# Identifying a crystal among crystals that contain titanium with a required formation energy

Among 16 crystals that contain titanium, a crystal with a formation energy of -2.4788 eV/atom, within 0.1000 eV/atom, is sought. The candidates are calculated individually with PBEsol in VASP. Earlier calculations provide the mean nearest-neighbour distance for every candidate, as given in the following table.

```
candidate         structure  mean nearest-neighbour distance (Å)
TiCo4W                 R-3m                                2.432
Ti2PtMoSi4               Pm                                2.469
Sr2TiFeO6            P4/mmm                                2.053
TiMoN2                 R-3m                                2.103
TiAg4Se4              I-42m                                2.517
TiMo3                  Cmmm                                2.690
TiCu2Pt             Heusler                                2.581
Ba4ZrTiSn2O12        I4/mmm                                2.201
ZrHfTi2Pb4O12          I4mm                                2.040
Ti4TaN5               P-6m2                                2.142
Ti2W5                  C2/m                                2.699
HfTiSi2Ge2               C2                                2.617
TiTaW2Mo4              R-3m                                2.712
TiFeSb         half-Heusler                                2.543
BaSrTi2O6              Pmm2                                2.078
TiMnZnPb               Pmm2                                2.653
```

In earlier results for crystals that contain titanium, the mean nearest-neighbour distance and the formation energy mostly rise together, so that a larger mean nearest-neighbour distance tends to accompany a higher formation energy. This informs the choice of candidate.

For the first candidate, TiMo3, the formation energy comes out as -0.0720 eV/atom. Being too high, the last result points to a smaller mean nearest-neighbour distance. Ti4TaN5, with 2.142 Å, is calculated next and gives -1.5581 eV/atom. The last value being too high, ZrHfTi2Pb4O12 follows, with a smaller mean nearest-neighbour distance of 2.040 Å. It returns -2.5145 eV/atom. This is the crystal that was sought, and the search ends here.